Using r2SCAN in VASP, we look for the biaxial strain in the (001) plane that gives BiSCl (Pnma) an effective electron mass of 0.677 mₑ, within 0.006 mₑ. The geometry of each crystal comes from an earlier relaxation with r2SCAN+D3(BJ), which is a different method from the one used here. We are restricted to the settings -1, -0.5, 0, +0.5 and +1 %, since these are the only ones for which calculations can be run.

We begin at 0 % and obtain 0.666 mₑ. This is too low, and a single run does not tell us in which direction to move, so a second run is made at −0.5 %. It gives 0.635 mₑ. The step was in the wrong direction. A run on the other side, at +0.5 %, gives 0.697 mₑ. Here the search finds no suitable setting. The target of 0.677 mₑ falls between the results for 0 % and +0.5 %, yet both miss it by more than the tolerance. The best available choice is 0 %, with 0.666 mₑ. Linear interpolation between the two results suggests the target would be met at about +0.18 %.